At which pressure does the band gap of Al4Te2SeS (P3m1) reach 1.10 eV, within 0.04 eV? Answered by HSE06@PBE calculations in GPAW. All structures had been relaxed with PBE+D3(BJ) before these calculations. Runs are possible only at 0, 2, 4 and 8 GPa.

First run at 0 GPa: 1.57 eV. Too high at the first run, which used the outermost setting. The next run therefore uses 4 GPa and gives 1.19 eV. The last step helped but fell short, so 8 GPa is next, giving 1.00 eV. 4 GPa and 8 GPa are neighbouring settings, and the target of 1.10 eV falls between their results, yet neither result is within tolerance. The search ends without a match. The closest result is 1.19 eV, for 4 GPa. Linear interpolation puts the target at about 5.9 GPa.